At which shear strain between [001] and [010] does the effective hole mass of Ta2O5 (C2/c) reach 3.87 mₑ, within 0.02 mₑ? Runs with PBEsol in CP2K 2026.2 answer this. The calculations start from structures already relaxed with r2SCAN. The available settings are 0, +2.25, +4.5 and +6.75 %. No other setting can be run.

First, 0 %: the run gives 3.56 mₑ. The search began at the limit of the available settings, and the result there was too low. With only one direction left open, the next run took +4.5 % and returned 3.73 mₑ.

The last two runs, joined by a straight line, point to about +8.2 %. At +6.75 %, the nearest available setting, the result is 3.87 mₑ. This is within the tolerance. The search is complete after three runs.